SiGe5N8 (Pm): adjusting biaxial strain in the (010) plane to obtain a required minimum direct gap

This brief records a search for the biaxial strain in the (010) plane that brings the minimum direct gap of SiGe5N8 (Pm) to 2.27 eV, to within 0.03 eV, using BLYP as implemented in VASP 6.6.1. All calculations start from geometries previously relaxed with r2SCAN. Calculations are available only at the following settings: -0.75, 0, +0.75 and +1.5 %.

The first run, at 0 %, gives 2.65 eV. This is too high. As a single run does not show which direction to take, a second run is made at −0.75 %. It gives 2.80 eV.

A linear estimate from the last two results places the target near +1.90 %. At +1.5 %, the closest setting available, the value is 2.27 eV. At +1.5 %, the result of 2.27 eV lies within the tolerance, and the search ends after three runs.